Our task is to find a crystal. It should have a band gap of 1.72 eV, within 0.10 eV. The candidates are 11 crystals that contain sulfur, and we calculate them one by one with HSEsol in VASP 6.6.1. Before these calculations, the structures were relaxed. The method used for that step was PBE.

We already know the mean atomic mass of each candidate. They are shown in the table below.

```
candidate	mean atomic mass (u)
NaYbS2 (R-3m)	65
K3Bi2PS6 (P-3m1)	63
TiSO5 (Pnma)	23
ScTaPb2S6 (C2/m)	83
WS3 (P-42_1m)	70
MgCd3S4 (Amm2)	61
ZrCuAgS3 (Cmcm)	60
Zn6Te2SeS3 (P31m)	69
Cu3TeS3Cl (R3m)	56
Hf4SeS7 (R3m)	85
Pt2Pb3SeS4 (Cm)	122
```

The mean atomic mass is a good guide here. For crystals that contain sulfur, earlier results show that a higher mean atomic mass mostly means a smaller band gap. We choose candidates with this in mind.

The search starts at ScTaPb2S6. There the band gap is 1.20 eV. The value lies below the target. The next candidate should have a lower mean atomic mass. WS3 has 70 u, and it gives 1.76 eV. Here we have found the crystal we were looking for. No more candidates need checking.